## A screen of films with (110) faces by ionisation energy

The candidates are 15 films with (110) faces, and the target is an ionisation energy of 6.13 eV, within 0.20 eV. Calculations with HISS in the unnamed plane-wave code treat them one at a time. Structural relaxation preceded these calculations and used HSE06.

Values of the band gap, known from earlier calculations, are given for each candidate in the table below.

```
candidate      crystal structure    film  band gap (eV)
SrGeF6(110)                Fm-3m   8.9 Å            7.9
ZnCN2(110)                 I-42d  15.5 Å            5.1
ZrO2(110)                 P2_1/c  10.9 Å            6.0
Pb7Se2S5(110)               C2/m   8.2 Å            1.9
MoO2(110)               fluorite   8.7 Å            2.9
TiO2(110)                   Pbcn  10.5 Å            5.0
Sr2SnO4(110)                Cmce   7.8 Å            4.8
MgSiO3(110)                 Cmcm   7.7 Å            5.4
In2GeTe(110)               I-42d   4.5 Å            2.0
Mg2V2O7(110)                C2/m  10.1 Å            5.4
Ca2Ge3O8(110)               C2/m  10.3 Å            5.8
Sr2ZnAsP(110)             Cmc2_1   4.1 Å            1.8
MgHgTe2(110)               I-42d   9.1 Å            2.5
Cu2SiS3(110)              Cmc2_1  16.3 Å            3.0
Ba3ZnN2O(110)             P4/mmm   8.6 Å            1.7
```

Earlier results show a trend among films with (110) faces: the band gap and the ionisation energy mostly rise together, so a larger band gap points to a higher ionisation energy. The candidates are chosen accordingly. First, Ca2Ge3O8(110) is calculated, giving an ionisation energy of 8.39 eV. The value is too high, which points to a smaller band gap. The next candidate, Cu2SiS3(110) at 3.0 eV, gives 6.42 eV. From a linear estimate, the target should correspond to a band gap of about 2.6 eV. Next is MgHgTe2(110), whose band gap of 2.5 eV is nearest to that, giving 6.11 eV. This is the crystal sought, and the search ends.